The aim is to find which of 13 crystals of space group P-43m that contain germanium has a band gap of 0.8 eV, within 0.1 eV. The band gap is calculated for one candidate at a time with r2SCAN in the unnamed plane-wave code.

For each candidate, the volume per atom was already available from earlier calculations:

\begin{tabular}{lr}
\hline
candidate & volume per atom (Å³) \\
\hline
Ge3C5 & 10.17 \\
ZrTi3Ni4Ge4 & 15.30 \\
Ge3Sn4C & 25.16 \\
Hf4PdPt3Ge4 & 19.18 \\
Ti4Ni3PtGe4 & 15.51 \\
Ta3SiGe4 & 24.13 \\
Y4Pt4Ge3Sn & 22.57 \\
SiGe4Pb3 & 28.86 \\
Si7Ge & 20.44 \\
GePb4C3 & 21.75 \\
Zr4PdPt3Ge4 & 19.49 \\
GeC7 & 7.14 \\
Ti4PdPt3Ge4 & 17.47 \\
\hline
\end{tabular}

The choice was guided by earlier results for crystals of space group P-43m that contain germanium, among which those with a larger volume per atom mostly have a smaller band gap. For the first candidate, Y4Pt4Ge3Sn, the result is 0.0 eV. Too low, so a crystal with a smaller volume per atom is tried: ZrTi3Ni4Ge4, at 15.30 Å³, which gives 0.8 eV. This crystal meets the target within the tolerance, which ended the search after two runs.